# BiSbTe3 (single layer): biaxial strain in its plane for a specified electron affinity

Goal: an electron affinity of 4.41 eV for BiSbTe3 (single layer), within 0.02 eV, set by biaxial strain in its plane. All runs are PBEsol calculations in VASP. The available settings are limited to -0.75, 0, +0.75 and +1.5 %. No other values can be run.

Starting at +0.75 % gives 4.51 eV. The value is above target. To find the direction, the next run is at 0 %: 4.40 eV. With this result inside the tolerance, the search ends. It took two runs. The interpolated setting for exactly 4.41 eV is about +0.068 %.